Matching a target band gap within crystals that contain silver

The task is to find, among 13 crystals that contain silver, one with a band gap of 2.8 eV to within 0.1 eV. I run HSE06 in VASP for one candidate after another. The geometries come from a prior relaxation carried out with PBEsol.

I start from the known mean atomic mass of the candidates, listed here.

```
candidate	structure	mean atomic mass (u)
MgAg2GeS4	Ama2	55.1
InAgGe2O6	R-3	46.4
AgBiTe2	P4/mmm	143.0
Zr2Zn2CuAg3Se8	C2	83.3
KVAgF6	F-43m	34.7
CdCuAgSnSe4	I-4	89.8
KAgTe	P4/nmm	91.5
AgAuF4	I4/mcm	63.5
K2InAgBr6	Fm-3m	78.0
NaAgI2O6	Pc	48.1
AgInTe2	C2/m	119.5
CuAgS	Cmcm	67.8
K2InAgCl6	Fm-3m	51.4
```

The choice follows what earlier results show for crystals that contain silver, namely that the band gap tends to fall as the mean atomic mass rises.

My first run is for CuAgS, and the result is 1.1 eV. Too low, so I move to a lower mean atomic mass and pick InAgGe2O6 (46.4 u). The result is 2.8 eV. This crystal meets the target, and I end the search.